The task is to find which of 9 crystals of space group C222 that contain phosphorus has a lattice parameter c of 5.4848 Å, within 0.0200 Å. The lattice parameter c is calculated for one candidate at a time, with PBEsol in Quantum ESPRESSO. The mean atomic mass is known for all candidates. The table lists it.

```
candidate     mean atomic mass (u)
Ga6AsP5                         54
Sc4Cu2AsPSe4                    61
Al6AsP5                         33
In4Cu2AsPSe4                    84
Ga4Cu2AsPSe4                    69
Al2BP3                          26
Al4Cu2AsPSe4                    55
In6AsP5                         77
AlGa5P6                         47
```

Within crystals of space group C222 that contain phosphorus, the lattice parameter c is mostly larger where the mean atomic mass is higher. This rule from earlier results directs the search.

The search starts with Al2BP3. The result is 5.2454 Å.

This is below the target. The next crystal is Ga6AsP5, whose mean atomic mass of 54 u is higher. It gives 5.4725 Å.

The result matches the target of 5.4848 Å within the tolerance. The search ends with this crystal.